Which of the crystals of four elements has the required Young's modulus?

The task is to find, among 11 crystals of four elements, a crystal whose Young's modulus is 58.7 GPa within 7.0 GPa. Each candidate is calculated in turn with PET-OMat-S, using UPET. We begin with the mean nearest-neighbour distance of each candidate, known from previous calculations and set out below.

```
candidate    structure  mean nearest-neighbour distance (Å)
Ti2Pt2SiGe       P-4m2                                 2.56
NiAgPdSn          Amm2                                 2.68
YScInN3           P3m1                                 2.33
MgGaInO4          Imma                                 2.05
ZrHf2MoO8         Amm2                                 2.09
CoCu2Au3Sn6      P-3m1                                 2.67
Ta4Cr3RuN4        I4mm                                 2.11
Y4AlGaSb6           Pm                                 2.87
Cr2Pt2SnSb         R3m                                 2.68
HfIn2GeO7           Cm                                 1.90
ZnCd2WN4            Pc                                 2.01
```

We are guided by earlier results for crystals of four elements: within this group, a larger mean nearest-neighbour distance mostly goes with a lower Young's modulus.

The search opens with YScInN3, which gives 231.6 GPa. Too high, so a larger mean nearest-neighbour distance is wanted. We take Y4AlGaSb6 (2.87 Å), which yields 28.5 GPa. That is too low, so we turn to a crystal with a smaller mean nearest-neighbour distance: NiAgPdSn, whose mean nearest-neighbour distance is 2.68 Å. It gives 64.4 GPa. This is the crystal we were looking for, so the search ends here.